At what share of C replaced by N does the entropy at 298 K of TiC (rock salt) come to 11.91 J/(K·mol of atoms), within 0.10 J/(K·mol of atoms)? Calculations with PBEsol in VASP 6.6.1 answer this. The available settings are limited to 0, 25, 50, 75 and 100 %.

The first run, at 25 %, gives 12.69 J/(K·mol of atoms).

Too high so far. To see which way the value moves, we make a second run at 50 %, which gives 13.15 J/(K·mol of atoms).

We went in the wrong direction, so we turn around and calculate at 0 %. The result is 11.92 J/(K·mol of atoms).

This lies within the tolerance around the target of 11.91 J/(K·mol of atoms), and the search stops after three runs.